We want the share of V replaced by Ta at which VB2 (P6/mmm) has a lattice parameter a of 3.0112 Å, give or take 0.0080 Å. The runs below use r2SCAN in the unnamed plane-wave code. For this one, runs can be done at 0, 33.3, 66.7 and 100 % and nowhere in between.

Starting at 0 %, the run gives 2.9861 Å.

The first run already used the setting at the end of the range, and the value came out too low. That leaves only the settings on one side to try, so the next run was 66.7 %. It gave 3.0562 Å.

A linear estimate from the last two runs says about 24 %. So the next run is at 33.3 %, the nearest available, giving 3.0250 Å.

This is a case where the available settings are simply too coarse. The results for the neighbours 0 % and 33.3 % bracket 3.0112 Å, but neither is within tolerance. The nearest is 33.3 %, at 3.0250 Å. A straight-line interpolation between the two suggests about 21 %.